## A crystal with a chosen minimum direct gap among crystals that contain sulfur

This search covers 12 crystals that contain sulfur. The target minimum direct gap is 1.60 eV, within 0.08 eV. Candidates are calculated one after the other with r2SCAN in VASP. The crystal structures were relaxed beforehand with LDA, a different method.

The table gives the known mean atomic mass of each candidate.

| candidate | mean atomic mass (u) |
|---|---|
| ZrHf3S8 (C2/m) | 73.6 |
| YNbSiGeS8 (I-4m2) | 44.9 |
| ZnCd2SeS2 (Cm) | 72.2 |
| PdPtSe2S2 (P2_1/c) | 87.3 |
| MgZn4CdS6 (R3m) | 49.2 |
| Al2GaInS6 (R3) | 43.1 |
| La2S3 (Pnma) | 74.8 |
| GeS2 (P3_221) | 45.6 |
| ZrTiCd2S2O4 (I4mm) | 49.2 |
| LiYS2O8 (Amm2) | 24.0 |
| SrSnS2 (P2_1/c) | 67.6 |
| In2Cu2Se3S (C2) | 78.2 |

For crystals that contain sulfur, earlier results link mean atomic mass and minimum direct gap. A higher mean atomic mass mostly comes with a smaller minimum direct gap. The choice below follows this. Start with Al2GaInS6. The run gives 2.60 eV. The last result is too high, so the search moves to a higher mean atomic mass. MgZn4CdS6 (49.2 u) gives 2.36 eV. A straight line through the last two results puts the target at a mean atomic mass of about 68.5 u. Of the candidates left, SrSnS2 comes nearest with 67.6 u, and it gives 1.53 eV. This crystal meets the target. The search is complete.